The aim is to find the biaxial strain in the (0001) plane at which the volume per atom of ZrHfTiN3 (P3m1) comes to 11.106 Å³, within 0.020 Å³, using MACE-MPA-0 calculations in MACE. The accessible settings are limited to -1.6, -0.8, 0, +0.8 and +1.6 %, and no intermediate values can be run.

At 0 %, the first run gives 11.207 Å³. Because stretching a crystal usually gives it more volume, a value that is too high indicates which side to search next. The choice is -0.8 %, giving 11.105 Å³. That result lies within the tolerance, so the search stops here after two runs. An interpolation between the runs places exactly 11.106 Å³ at about -0.792 %.